**Screening crystals of the CsCl type that contain molybdenum for a target density**

Which of 11 crystals of the CsCl type that contain molybdenum reaches a density of 7.5 g/cm³, within 0.1 g/cm³? To answer this, I computed the density of one candidate at a time with MACE-MPA-0 in MACE 0.3.16. The mean atomic mass of each candidate is already known and is listed in the table below.

| candidate | mean atomic mass (u) |
|---|---|
| AgMo | 102 |
| WMo | 140 |
| MoSb | 109 |
| MnMo | 75 |
| FeMo | 76 |
| NbMo | 94 |
| RuMo | 99 |
| CoMo | 77 |
| CrMo | 74 |
| MgMo | 60 |
| NiMo | 77 |

The choice of candidates was guided by earlier results for crystals of the CsCl type that contain molybdenum, in which a higher mean atomic mass was mostly accompanied by a higher density. I began with MgMo and found a density of 5.7 g/cm³. This is too low, so I turned to a crystal with a higher mean atomic mass: NiMo, whose mean atomic mass is 77 u. It gave 9.6 g/cm³. A straight line through the last two results puts the target at a mean atomic mass of about 68 u. Of the remaining candidates, CrMo comes closest, at 74 u, and it gave 9.0 g/cm³. After three runs, the search ends without a match. The results so far, together with the rule that guided the search, place the wanted crystal at a mean atomic mass between 60 u and 74 u, yet none of the untried candidates falls in that interval. The closest value I obtained was 9.0 g/cm³, for CrMo.